Using the unnamed code with PBEsol, the search determines the thickness of a film with (001) faces at which the band gap of LaBiO4 (C2/c) equals 0.81 eV, within a tolerance of 0.03 eV. Runs are possible only at the following settings: 4.1, 6.2, 8.3 and 10.3 Å.

Starting at 10.3 Å, the workflow obtains 0.64 eV. With the starting setting at the edge of what is available and its result below the target, the search can only proceed in one direction. It moves to 6.2 Å, where the calculation returns 0.82 eV. The run at 6.2 Å gives 0.82 eV, which meets the target of 0.81 eV. In total, two runs were needed.